Biaxial strain in the (0001) plane as a control on the volume per atom of LiGaSeS (P3m1)

The task was to find the biaxial strain in the (0001) plane that brought the volume per atom of LiGaSeS (P3m1) to 19.3 Å³, within 0.1 Å³. Calculations were done with LDA in the unnamed code. Runs were possible only at -2, -1, 0, +1 and +2 %.

We started at +1 %, which gave 20.2 Å³. The result so far was too high. It is known that stretching a crystal usually gives it more volume, so 0 % was chosen next and gave 19.9 Å³. Following a straight line through the previous two runs to about -2.0 %, we ran at the nearest setting, -2 %, and obtained 19.3 Å³. The value was within the tolerance, which ended the search.